Using r2SCAN in VASP 6.6.1, candidates from 13 films that contain lead are calculated one after another until one has a minimum direct gap of 0.63 eV, within 0.10 eV. Candidates and their mean nearest-neighbour distance, known from earlier calculations:

| candidate | crystal structure | film | mean nearest-neighbour distance (Å) |
|---|---|---|---|
| Pb2TeS(11-20) | R-3m | 10.9 Å | 2.914 |
| PbSbAsO6(11-20) | P312 | 5.2 Å | 1.857 |
| CdPbSeS(11-20) | P3m1 | 8.1 Å | 2.631 |
| Li2GePbS4(100) | I-42m | 9.7 Å | 2.365 |
| Sn4PbSe5(110) | I4/mmm | 12.0 Å | 2.772 |
| PbCl2(010) | Pnma | 6.7 Å | 2.811 |
| MgPbSe2(11-20) | R-3m | 6.1 Å | 2.718 |
| PbF2(001) | Pnma | 11.5 Å | 2.381 |
| PbClF(11-20) | P6_3/mmc | 6.4 Å | 2.524 |
| Sn4PbTe4Se(100) | I4/mmm | 8.8 Å | 2.948 |
| ZnPbSeS(10-10) | P6_3mc | 6.8 Å | 2.494 |
| Pb4TeSeS2(100) | C2/m | 14.0 Å | 2.823 |
| SnPb4Se3S2(11-20) | R-3m | 6.4 Å | 2.742 |

Earlier results for films that contain lead show that those with a larger mean nearest-neighbour distance mostly have a smaller minimum direct gap. This guides the choice here. Calculated first, Pb4TeSeS2(100) has a minimum direct gap of 1.64 eV. The result exceeds the target, so the search moves to a larger mean nearest-neighbour distance: Sn4PbTe4Se(100) (2.948 Å) yields 0.69 eV. That matches the target of 0.63 eV, so this is the crystal sought. The search ends after two runs.